The strain along [11-20] under uniaxial stress at which Cd5Te4S (R3m) attains a transverse strain of 0.295 %, within 0.050 %, is sought through calculations with PBEsol in VASP. The computed data cover only the settings -1.6, -0.8, +0.8 and +1.6 %.

The search starts at −1.6 %, with 0.542 %.

With the current value too high, the search moves to −0.8 %, because a crystal that is stretched in one direction usually shrinks across it. This setting gives 0.272 %.

This is within the tolerance of the target, and the search ends.